I tried to determine the pressure at which YSe (rock salt) reaches a Fermi velocity of 8.13 ×10⁵ m/s, allowing a deviation of 0.01 ×10⁵ m/s. All runs were done with PBE in ABINIT. My calculations are limited to the settings 0, 0.5, 1 and 1.5 GPa.

At 1 GPa, where I began, the value came out as 8.25 ×10⁵ m/s. Since the result was too high and a single run did not show the direction, I ran a second calculation at 0 GPa, which gave 8.14 ×10⁵ m/s. Because this result is within the tolerance of the target, I did not need any further runs.